## Searching over the biaxial strain in the (0001) plane to reach a target density of states near the Fermi level for YSc (WC type)

Our goal was a density of states near the Fermi level of 2.02 states/eV per atom, within 0.01 states/eV per atom, for YSc (WC type). The question was which biaxial strain in the (0001) plane gave this, and we found out by calculation with PBEsol in Quantum ESPRESSO. We restricted ourselves to -2.4, -1.2, 0, +1.2 and +2.4 %, because no calculations could be carried out at any other setting.

We started at 0 % and got 1.96 states/eV per atom. The value was below the target, but a single run did not show the direction to move in. We tried +2.4 % next and got 1.92 states/eV per atom.

Using a linear estimate from the last two runs, we expected the target at about -3.6 %. The run at -2.4 %, the nearest available setting, gave 2.03 states/eV per atom. This was within the tolerance, so the search stopped here.

The runs described so far are gathered in the following table, in the order in which they were done.

| strain (%) | DOS within 0.2 eV of the Fermi level (states/eV per atom) |
|---|---|
| 0 | 1.96 |
| 2.4 | 1.92 |
| -2.4 | 2.03 |